Here is the search for a formation energy of -0.74 eV/atom, within 0.08 eV/atom, among 11 crystals that contain rhenium. The formation energy was calculated for one candidate at a time, with PBEsol in Quantum ESPRESSO. The mean atomic mass of each candidate, which was already available, is shown in the table that follows.

| candidate | structure | mean atomic mass (u) |
|---|---|---|
| Re3Mo | I4/mmm | 164 |
| Zn4GaRe | F-43m | 86 |
| Ru5Re3 | Pmm2 | 133 |
| ReSb4 | P-1 | 135 |
| ReB2 | P6_3/mmc | 69 |
| NbReW | Cmme | 154 |
| ReMoO6 | P4/mmm | 47 |
| Re2WMoO12 | P4mm | 53 |
| Li12ReMoN8 | P-4m2 | 22 |
| ReW2Mo | Ama2 | 162 |
| NbReW | Cmmm | 154 |

I chose candidates with one trend in mind: in earlier results for crystals that contain rhenium, those with a higher mean atomic mass tend to have a higher formation energy.

The first candidate was Re3Mo, with a formation energy of 0.13 eV/atom.

Since the result is above the target, I picked Zn4GaRe, whose mean atomic mass is lower, at 86 u. It came out at 0.31 eV/atom.

Zn4GaRe went the wrong way, contrary to the rule of thumb, which shows that the mean atomic mass is not the whole story. With the result too high, I turned to Li12ReMoN8, which has a lower mean atomic mass (22 u), and obtained -0.75 eV/atom.

This crystal fits the target, so no further candidates needed checking.